### Determination of the biaxial strain in the (111) plane required for a target maximum zone-centre phonon frequency without LO shift in CeO (rock salt)

The aim was to identify the biaxial strain in the (111) plane at which CeO (rock salt) has a maximum zone-centre phonon frequency without LO shift of 381 cm⁻¹, within 1 cm⁻¹. To this end, PBEsol calculations were carried out with VASP. No runs are possible at settings other than -1.5, -1, -0.5 and 0 %.

A value of 377 cm⁻¹ resulted from the initial run at 0 %.

The first run was performed at an end of the range of settings and fell short of the target. The remaining candidates therefore lay on one side only, and the calculation was repeated with -0.5 %, giving 381 cm⁻¹. This result agrees with the target within the tolerance, so that no further runs were required.